The search asks which of 11 crystals that contain indium has a volume per atom of 12.09 Å³, within 0.70 Å³. The volume per atom is calculated with PBE in Quantum ESPRESSO, one candidate at a time.

The following table lists the candidates together with their mean atomic masses, which were available beforehand.

| candidate | structure | mean atomic mass (u) |
|---|---|---|
| InAlN2 | R3m | 42.45 |
| GaInBi2O6 | P-6m2 | 69.85 |
| NaInO2 | P4mm | 42.45 |
| Ba2NbInO6 | P4/mmm | 57.84 |
| Ba2InBi | Amm2 | 149.62 |
| In2CuAgSe2S2 | P-4 | 77.89 |
| ScAlIn2O6 | P-6m2 | 39.76 |
| Sc2GaIn3N6 | P4mm | 49.01 |
| In4Si3GeO14 | R-3m | 38.19 |
| MgInNi2 | Heusler | 64.13 |
| CaIn2SbP | P6_3mc | 84.49 |

Earlier results for crystals that contain indium show that those with a higher mean atomic mass mostly have a larger volume per atom, and this guided the choice of candidates.

A first calculation, for Ba2NbInO6, returns 14.82 Å³.

Being above the target, this calls for a lower mean atomic mass. The next candidate is therefore InAlN2, whose mean atomic mass of 42.45 u leads to 13.27 Å³.

To bring the value down, the search turns to In4Si3GeO14, which has a lower mean atomic mass of 38.19 u. Its result is 10.12 Å³.

That result is too low, so the next candidate is a crystal with a higher mean atomic mass: ScAlIn2O6, whose mean atomic mass is 39.76 u. It gives 12.20 Å³.

That result matches the target of 12.09 Å³, so this crystal is the one that was sought.